Finding the biaxial strain in the (001) plane that gives NbRu6Mo (P4/mmm) the wanted density

Here we search for the biaxial strain in the (001) plane that gives NbRu6Mo (P4/mmm) a density of 11.24 g/cm³, within 0.01 g/cm³. Each run is a calculation with r2SCAN in GPAW. Only the settings 0, +1, +2 and +3 % can be used for the runs, so we have to pick from this list.

Our first run is at 0 %. It gives 11.53 g/cm³.

Our result is too high, so we need to move the setting. We know that stretching a crystal usually lowers its density. That points us to +1 %, which gives 11.43 g/cm³.

With a straight line through the two latest results, we expect the target near +2.9 %. The nearest setting we have is +3 %, and there we get 11.24 g/cm³.

Good, that lies within the tolerance of the target value. The search ends here.